Matching a target band gap within a set of crystals of space group P-6

Target: a band gap of 2.3 eV, within 0.1 eV, among 10 crystals of space group P-6. Each candidate is calculated in turn with HSE06 in VASP. The geometries used here come from an earlier relaxation with PBE. Known in advance for all candidates is the mean atomic mass, given in the following table.

```
candidate    mean atomic mass (u)
Zr3Sn3N8                     53.0
CaHgPbSe3                   114.1
CaHgGeSe3                    91.7
Ti3Sn3N8                     43.7
Hf3Sn3N8                     71.7
CaHgSnSe3                    99.4
TaNbN2                       75.5
Ti3Pt3Si2Ge                  95.3
Ta5NbN6                      90.1
Ge3Sn3N8                     49.0
```

Earlier results for crystals of space group P-6 show that those with a higher mean atomic mass mostly have a smaller band gap. This was used to guide the choice. First candidate: Ti3Sn3N8. Result: 2.7 eV. The value lies above the target. A higher mean atomic mass is therefore sought, and Zr3Sn3N8, at 53.0 u, gives 2.2 eV. This crystal matches the target, so the search is stopped. Total: two runs.